# Biaxial strain in the (001) plane as a route to a target in-plane stress in Al3Ga2As5 (I-4m2)

At which biaxial strain in the (001) plane does the in-plane stress of Al3Ga2As5 (I-4m2) reach -0.14 GPa, within 0.03 GPa? Calculations with CHGNet 0.3.0 in the chgnet package answer this. A run can be set up at -1.6, -0.8, +0.8 and +1.6 %, but not at any other setting.

The first setting is -1.6 %, and it gives -0.39 GPa. The current result is too low, and more stretching needs more tensile stress. The search therefore continues with +0.8 %, which gives 0.22 GPa. By a linear estimate from the last two runs, the target lies at about -0.62 %. The next run uses the nearest setting, -0.8 %, and gives -0.16 GPa. That lies within the tolerance around the target of -0.14 GPa. The search stops here.